The goal here is to find, among 11 crystals that contain niobium, a crystal with a transverse speed of sound of 2.783 km/s, within 0.080 km/s. Each candidate is calculated separately with PET-OMAD-S in UPET.

We start from the volume per atom of each candidate, which earlier calculations have already provided:

| candidate | structure | volume per atom (Å³) |
|---|---|---|
| Rb2NbVO6 | Fm-3m | 12.13 |
| Ta2Nb3P5 | R-3m | 15.99 |
| ZrTi4Nb3N8 | R3m | 10.06 |
| Nb2AsP | Imm2 | 16.39 |
| Nb2C | P-3m1 | 13.83 |
| NbV3C4 | Pm-3m | 9.40 |
| Ta2NbN3 | Imm2 | 10.65 |
| Ta2Nb2CN | P3m1 | 13.47 |
| TaNbSbPS2 | Cm | 18.63 |
| NbWO5 | Pmc2_1 | 16.48 |
| Nb3Pt | Pm-3n | 16.90 |

Among crystals that contain niobium, earlier results suggest that the transverse speed of sound is mostly lower when the volume per atom is larger. The search makes use of this trend. We begin with NbV3C4. Its transverse speed of sound comes out as 5.152 km/s. Too high. The next choice is NbWO5, with a larger volume per atom of 16.48 Å³, and it yields 2.188 km/s. The linear estimate from the last two results is a volume per atom of about 15.06 Å³. The closest remaining candidate is Ta2Nb3P5, with 15.99 Å³, and it yields 2.860 km/s. This result meets the tolerance, so this crystal is the one we wanted.